We look for the share of La replaced by Bi that brings the lattice parameter b of LaInO3 (Pnma) to 8.255 Å (tolerance 0.006 Å), calculating with r2SCAN in VASP. Keep in mind that runs are restricted to 0, 25, 50, 75 and 100 %.

A first run at 25 % comes out at 8.241 Å. That is too low. One run alone does not tell which way to go, so the next is at 0 %. It gives 8.257 Å. That matches 8.255 Å within the tolerance, so no more runs are needed. For exactly 8.255 Å, interpolation between the runs gives roughly 3.1 %.